### Screening films that contain sulfur for a target electron affinity

The task is to find which of 10 films that contain sulfur has an electron affinity of 2.2 eV, within 0.1 eV. The electron affinity is calculated for one candidate at a time with HSE06@PBE in GPAW. The crystal structures had been relaxed beforehand with r2SCAN.

For each candidate, the band gap from earlier calculations is given in the following table.

```
candidate         crystal structure    film  band gap (eV)
Cd3SeS2(110)                 Cmc2_1   6.3 Å          2.796
InAgS2(110)                   I-42d   6.3 Å          2.564
MgCd5SeS5(10-10)               P31m  12.4 Å          2.689
InTlS2(100)                  I4/mcm  11.6 Å          1.670
SrSnS2(010)                  P2_1/c   5.8 Å          2.386
Pb4TeSeS2(100)                 C2/m  14.0 Å          1.713
Cd2SeS(100)                  Pmn2_1   8.4 Å          2.317
Mg3Se2S(10-10)                P-3m1   6.6 Å          1.735
CsCSN(100)                     Pnma   4.1 Å          5.179
KAuS(100)                      Cmcm  12.5 Å          2.966
```

For films that contain sulfur, earlier results indicate that the electron affinity is mostly smaller where the band gap is larger. This trend is used to select the next candidate.

1. The search begins with InTlS2(100), which gives 4.7 eV.
2. As the result lies above the target, KAuS(100) is chosen next for its larger band gap of 2.966 eV. It yields 2.2 eV.

This lies within the tolerance, which identifies this crystal as the one sought.